## Cd2HgTe2Se (P3m1): biaxial strain in the (0001) plane needed for a given density

At which biaxial strain in the (0001) plane does Cd2HgTe2Se (P3m1) have a density of 6.392 g/cm³? Tolerance 0.008 g/cm³. Runs use PBEsol in VASP. Settings are limited to -0.75, 0, +0.75 and +1.5 %. Other values cannot be run.

First calculation at 0 % gives 6.485 g/cm³. So far the value is too high. We know that stretching a crystal usually lowers its density. That points to +1.5 %, which gives 6.386 g/cm³.

That is within the tolerance. We stop here. Interpolating between runs, exactly 6.392 g/cm³ would come at about +1.409 %.